The task: among 9 crystals of space group Amm2, find one with a density of 6.068 g/cm³, give or take 0.200 g/cm³. Each candidate is calculated separately with MACE-MPA-0, using MACE. We already know the mean atomic mass of every candidate, as listed below.

```
candidate    mean atomic mass (u)
Ti3Al4Mo3                      54
TiAl4Co                        36
Ta3Nb2N5                       80
Zr2VRu3Si3                     69
BaSn2PbO6                      68
BaTiO3                         47
Y3BiSeSO4                      65
Ni2Cu3AgSn2                    82
ZnCd3SeS3                      72
```

Earlier results for crystals of space group Amm2 show that those with a higher mean atomic mass mostly have a higher density. We use this to guide the choice. The first candidate is Ti3Al4Mo3. Its density comes out as 5.645 g/cm³. Being below the target, the result points to a higher mean atomic mass. For Y3BiSeSO4 (mean atomic mass 65 u), the calculation gave 6.119 g/cm³. So this crystal is the one we were looking for.